**Finding a crystal with the right effective hole mass among crystals that contain indium**

The question here is which of 10 crystals that contain indium has an effective hole mass of 2.23 mₑ, within 0.07 mₑ. We calculate the effective hole mass one candidate at a time with PBEsol in CP2K.

We start from what earlier calculations tell us about the minimum direct gap of each candidate:

```
candidate	structure	minimum direct gap (eV)
KLaTaInO6	P4mm	2.370
AlGaIn2S6	R3	0.977
In2SeS	Pmn2_1	1.168
Al2InN3	I-4m2	1.699
AlIn4P5	Imm2	0.860
YSc2InN4	P2/m	0.701
Sc4InN5	I4/m	1.442
In2SiSnO7	Cm	1.966
ScInSi2O7	C2	3.409
ScGaIn4N6	C2/m	0.407
```

We can use a trend from earlier results: among crystals that contain indium, the minimum direct gap and the effective hole mass mostly rise together. So when the effective hole mass should be larger, we pick a candidate whose minimum direct gap is larger. Our first choice is Sc4InN5, and we get 0.44 mₑ. This is below the target. The next crystal is ScInSi2O7, whose minimum direct gap of 3.409 eV is larger. It gives 2.18 mₑ. This result is close enough to 2.23 mₑ, which makes it the crystal we were after.